### Search among crystals that contain lanthanum for a given Young's modulus

Goal: find one of 11 crystals that contain lanthanum with a Young's modulus of 115.1 GPa, within 0.9 GPa. Candidates are calculated one by one with PBE+D3(BJ) in the unnamed code.

Earlier calculations provide the formation energy for all candidates, as listed here.

```json
[
  {"candidate": "LaBiTe2O", "structure": "P4/nmm", "formation energy (eV/atom)": -1.564},
  {"candidate": "LaYI2O2", "structure": "Imma", "formation energy (eV/atom)": -2.959},
  {"candidate": "La4Te3S3", "structure": "R3m", "formation energy (eV/atom)": -1.754},
  {"candidate": "Ba2LaNbO6", "structure": "C2/m", "formation energy (eV/atom)": -3.095},
  {"candidate": "La3YGe2I4", "structure": "Pm", "formation energy (eV/atom)": -1.456},
  {"candidate": "La3YI4O4", "structure": "I4mm", "formation energy (eV/atom)": -2.971},
  {"candidate": "LaYGeI2", "structure": "P2/m", "formation energy (eV/atom)": -1.450},
  {"candidate": "LaBiI2O2", "structure": "P4mm", "formation energy (eV/atom)": -2.063},
  {"candidate": "La2I3Cl3", "structure": "Amm2", "formation energy (eV/atom)": -2.204},
  {"candidate": "LaY3I4O4", "structure": "I4mm", "formation energy (eV/atom)": -2.947},
  {"candidate": "LaY3Ge2I4", "structure": "Pm", "formation energy (eV/atom)": -1.453}
]
```

For crystals that contain lanthanum, earlier results link the two properties. Those with a higher formation energy mostly have a lower Young's modulus. The next candidate is chosen on this basis.

1. Candidate 1 is LaY3I4O4, with a result of 58.6 GPa.
2. Below the target, so we move to a lower formation energy. Ba2LaNbO6 has -3.095 eV/atom and gives 115.1 GPa.

This crystal is the match. The search took two runs.